A minimum direct gap of 6.0 eV, to within 0.2 eV, is sought among 10 crystals that contain silicon. One candidate at a time is calculated with PW91 in GPAW. The calculations were performed on structures previously relaxed at the PBEsol level. Known values of the mean atomic mass are given for all candidates in the following table.

| candidate | structure | mean atomic mass (u) |
|---|---|---|
| SiGeSnSe6 | P2 | 77 |
| Si2GeSnO8 | C2 | 31 |
| SiO2 | P4_32_12 | 20 |
| Si3GeSn2N8 | Pm | 36 |
| TiSiC2 | P3m1 | 25 |
| Si5Sn | Imm2 | 43 |
| SiO2 | C222_1 | 20 |
| Zr3Si3N8 | C2 | 34 |
| Si7PbC8 | P3m1 | 31 |
| Mg4SiSnO8 | C2/m | 27 |

In earlier results for crystals that contain silicon, the mean atomic mass and the minimum direct gap mostly change in opposite directions: a higher mean atomic mass is accompanied by a smaller minimum direct gap. The choice of candidates follows this trend. The first candidate is SiGeSnSe6, and its minimum direct gap comes out as 0.3 eV. As the value lies below the target, Zr3Si3N8 is selected, having a lower mean atomic mass of 34 u. It gives 1.6 eV. Since the result is too low, a lower mean atomic mass is required. The candidate SiO2 (P4_32_12) (20 u) gives 6.1 eV. The crystal looked for is thus identified, its result matching the target of 6.0 eV.